It is to be found which of 13 crystals that contain carbon reaches a bulk modulus of 281.00 GPa to within 8.00 GPa. For this, PET-OMAD-S calculations in UPET are run on one candidate at a time. Values of volume per atom from earlier calculations are given below for each candidate.

```
candidate	volume per atom (Å³)
Ta3VC4 (P2_1/m)	10.44
Ta4NbWC6 (P3m1)	10.84
TiNb3C4 (Pm-3m)	10.76
Hf2TiC3 (I4/mmm)	11.55
GeSn4C3 (Amm2)	18.71
TaNbC2 (P4/nmm)	10.99
ZrTa3Al2C2 (P3m1)	14.74
Hf3WCN3 (P4mm)	11.22
CsSc2AsC (P4mm)	28.40
BaAl2C2 (P-3m1)	15.12
Si4GeC5 (P3m1)	10.65
Ti2VC3 (Immm)	9.47
Ta3VW2C6 (P-6)	11.17
```

Earlier results for crystals that contain carbon show that those with a larger volume per atom mostly have a lower bulk modulus. This trend is used to guide the choice of candidates.

A first calculation was made for Hf3WCN3, giving 269.05 GPa.

To bring the result up, a candidate with a smaller volume per atom is needed. The next calculation is for Ta3VC4, with a volume per atom of 10.44 Å³, and gives 293.01 GPa.

Since the result was too high, TaNbC2 was chosen next for its larger volume per atom of 10.99 Å³. A value of 290.22 GPa was obtained.

That is too high, so the next candidate should have a larger volume per atom: Ta3VW2C6, with a volume per atom of 11.17 Å³. It gives 276.52 GPa.

This crystal is therefore taken to be the one sought, and the search is concluded after four runs.